This section finds the biaxial strain in the (0001) plane at which Zr2Hf2TiN5 (R-3m) has a strain normal to the plane of -0.91 %, within 0.09 %. The runs use SevenNet-l3i5 in SevenNet 0.13.0. Runs are available only at -1, -0.5, +0.5 and +1 %.

A first run is made at -1 %. The result is 0.91 %. The next run uses +0.5 % and gives -0.45 %. This choice follows from the last result, which was too high, and from the fact that a crystal that is stretched in a plane usually gets thinner across it. A straight line through the last two runs reaches the target at about +1.01 %. The nearest setting available is +1 %. It gives -0.91 %. This lies close enough to the target of -0.91 %. The search stops after three runs.

Every run described so far appears in the table below, in the order in which it was done.

```
strain (%)  normal strain (%)
-1                       0.91
0.5                     -0.45
1                       -0.91
```